Using VASP with PBE, we search for the thickness of a film with (10-10) faces that brings the band gap of CdS (wurtzite) to 1.46 eV within 0.02 eV. The accessible settings are restricted to 7.3, 10.9, 14.5 and 18.2 Å.

The first run, at 18.2 Å, gives 1.29 eV.

Since the first run used an end setting and fell short, the remaining candidates lie on one side only. The next run, at 14.5 Å, gives 1.36 eV.

The direction is right, the step too small. At 10.9 Å, further on, the result is 1.45 eV.

This satisfies the tolerance, and the search is complete after three runs.